The task was to identify, among 10 crystals of four elements, a crystal with a band gap of 3.515 eV ± 0.100 eV. I calculated candidates one by one using mBJ in VASP. I took the structures from an earlier relaxation at the PBE level. For every candidate, the mean atomic mass was known beforehand. It is listed below.

| candidate | mean atomic mass (u) |
|---|---|
| GePbB2O6 (R-3) | 39.7 |
| Ga2InAs2P (P3m1) | 72.5 |
| RbMnCuS2 (I-4m2) | 53.6 |
| MgCdSn2O6 (R3) | 47.0 |
| AlGa6Sb2As5 (Cm) | 76.0 |
| NaAg2SbS4 (I-42m) | 61.1 |
| Zn3HgSe2S2 (Cm) | 77.3 |
| NaYZr2O6 (Fm-3m) | 39.0 |
| Zn2SiGeN4 (Pc) | 35.9 |
| AlGaCu2O4 (P-3m1) | 36.0 |

For crystals of four elements, earlier results show that a higher mean atomic mass mostly goes with a smaller band gap, and I choose the next candidate on that basis.

Starting candidate: Zn3HgSe2S2, result 1.976 eV.

To bring the value up, I picked NaAg2SbS4, with a lower mean atomic mass (61.1 u), and got 1.513 eV.

The result for NaAg2SbS4 moved away from the target, against the rule of thumb, so mean atomic mass alone does not settle the matter. I continued the search. Since the value falls short of the target, I took NaYZr2O6, whose mean atomic mass is lower at 39.0 u. The result was 3.154 eV.

The result is below the target. Next came Zn2SiGeN4, with a lower mean atomic mass of 35.9 u, which gave 3.499 eV.

The calculation for Zn2SiGeN4 gave 3.499 eV, which meets the target of 3.515 eV. The search took four runs.